Which of these 16 crystals that contain zinc has a minimum direct gap of 2.926 eV, within 0.100 eV? I answered this with PBE calculations in GPAW, one candidate after another. Below is the formation energy of each candidate, taken from earlier calculations.

| candidate | formation energy (eV/atom) |
|---|---|
| Zn4SeS3 (Cm) | -0.79 |
| Zn3Sn5SeS7 (P3m1) | -0.46 |
| MgZn5S6 (P3m1) | -0.92 |
| Ba2ZnBiAs (Ima2) | -0.83 |
| Li2ZnSnS4 (Pmn2_1) | -0.91 |
| ZnCdF4 (I4_1/amd) | -2.13 |
| ZnHgC2O6 (R-3) | -1.20 |
| ZnCdSe2 (Pmc2_1) | -0.66 |
| Na2ZnO2 (Ibam) | -1.34 |
| Zn3Hg3Pb2S8 (P3m1) | -0.41 |
| ZnAg2SiSe4 (I-4) | -0.38 |
| SrYTaZnO6 (F-43m) | -2.57 |
| ZnAg2SnO4 (C2/m) | -1.01 |
| Zn2GaCuSe4 (I-42m) | -0.60 |
| Zn2As2O7 (C2/m) | -1.23 |
| ZnGa2S4 (I-4) | -0.74 |

In earlier results for crystals that contain zinc, the formation energy and the minimum direct gap mostly move in opposite directions, with a higher formation energy usually meaning a smaller minimum direct gap. This guides my choice.

The first candidate is Na2ZnO2, and its minimum direct gap comes out as 1.423 eV. The value falls short, so the next candidate is ZnCdF4, with the lower formation energy of -2.13 eV/atom. I get 2.964 eV. This is the crystal I was looking for.